## Matching a required Young's modulus within a set of crystals of four elements

The task is to find which of 11 crystals of four elements has a Young's modulus of 285 GPa, within 10 GPa. The Young's modulus is calculated for one candidate at a time with SevenNet-0 in SevenNet. Values of the volume per atom, known from earlier calculations, are available for every candidate:

| candidate | structure | volume per atom (Å³) |
|---|---|---|
| ZrHfTaN3 | P3m1 | 11.6 |
| CsLuC2O6 | C2/c | 16.0 |
| ScAl2GaN4 | P3m1 | 11.8 |
| TaWMo2P4 | Cm | 14.9 |
| MgZn2CdO4 | P-42m | 13.5 |
| ZnCd2HgS4 | P1 | 24.9 |
| Hf2TiC2O | I4/mmm | 11.6 |
| AlGaIn3P5 | Imm2 | 24.0 |
| Hf2Te2SeS | C2/m | 28.0 |
| Zr4TiC2N3 | I4/mmm | 12.1 |
| Sc6AlInN8 | C2/m | 11.3 |

Among crystals of four elements, a larger volume per atom mostly goes with a lower Young's modulus, according to earlier results. This guides the choice of candidates. The first candidate is ScAl2GaN4, with a Young's modulus of 203 GPa. With the value too low, Sc6AlInN8 follows, with a smaller volume per atom of 11.3 Å³. It yields 284 GPa. This crystal is the one that was looked for, and the search ends after two runs.